Calculations with PBE in VASP 6.6.1 are used to find the pressure at which the density of NbWO4 (Cmmm) comes to 8.16 g/cm³, to within 0.01 g/cm³. Calculations are available only at 0, 2, 4 and 6 GPa.

At 0 GPa, the starting point, the calculation gives 8.09 g/cm³. Because pressure raises the density, a value that is too low points to 4 GPa as the next setting. This run gives 8.22 g/cm³. A straight line through the last two runs reaches the target at about 2.2 GPa. The nearest available setting lies at 2 GPa, where the result is 8.16 g/cm³. The result meets the target of 8.16 g/cm³ within the tolerance, so the search stops after three runs.